**Finding the pressure that gives BaSrO2 (P4/mmm) a chosen density**

At which pressure does the density of BaSrO2 (P4/mmm) reach 5.73 g/cm³, within 0.04 g/cm³? Calculations with PET-OMAD-S in UPET answer this. Calculations are available only at the following settings: 0, 3, 6 and 12 GPa.

The search begins at 0 GPa, where the result is 5.61 g/cm³. The value so far is too low. Since pressure raises the density, the next setting should lie on the side this indicates, so we try 6 GPa. It gives 5.99 g/cm³. Taking the last two runs and joining them with a straight line, we expect the target at roughly 1.9 GPa. The closest available setting, 3 GPa, gives 5.81 g/cm³. Since 0 GPa and 3 GPa are adjacent settings and their results bracket 5.73 g/cm³ without either being close enough, no setting satisfies the target. The best we can do is 3 GPa, which gives 5.81 g/cm³. A straight line through the two results crosses the target near 1.8 GPa.